**A target density among crystals that contain scandium**

Here the search runs over 12 crystals that contain scandium, seeking a density of 4.758 g/cm³ within 0.100 g/cm³. We compute one candidate at a time, with MACE-MPA-0+D3(BJ) in MACE 0.3.16. As a guide, the following table lists the mean atomic mass of each candidate, which is known beforehand.

```
candidate    structure  mean atomic mass (u)
LaSc4InN6         C2/m                 43.13
ScAl2N3           P3m1                 23.49
Sc2Sb2Te5Se         Cm                105.04
ScAlN2          Pmn2_1                 24.99
KScSn2O6        P4/mmm                 41.75
BaSc2SnO6          R32                 44.19
Sc4AlInN6         C2/m                 33.81
YScAl2O6          Imm2                 28.38
YSc2In2N5         R-3m                 47.85
ScNbPb2O6         Pmm2                 64.83
ScNbN2O           Cmmm                 36.38
Sc4ZnCdO8        F-43m                 34.69
```

Among crystals that contain scandium, a higher mean atomic mass has mostly gone together with a higher density in earlier results, and we use this to choose. For the first candidate, KScSn2O6, the calculation gives 5.366 g/cm³. The result lies above the target. We therefore move to Sc4AlInN6, with a lower mean atomic mass of 33.81 u, and obtain 5.128 g/cm³. To bring the value down, we pick YScAl2O6, whose mean atomic mass of 28.38 u is lower. This yields 4.777 g/cm³. The search is therefore over: this crystal meets the requirement.